At what share of Se replaced by Br does the lattice parameter a of Cd3Se2S (Cm) come to 15.7765 Å, within 0.0070 Å? This is settled by calculations with UPET using PET-MAD-S 1.6. Only the settings 0, 8.33, 12.5 and 25 % are accessible to the calculations, which restricts the comparison to these points.

The opening run is made at 0 % and returns 15.7587 Å. A value that is too low at the very end of the range leaves only the settings on one side to be tried, and the search accordingly moved to 8.33 %, where the result was 15.7754 Å. The result is therefore close enough to the target, and the search concluded after two runs.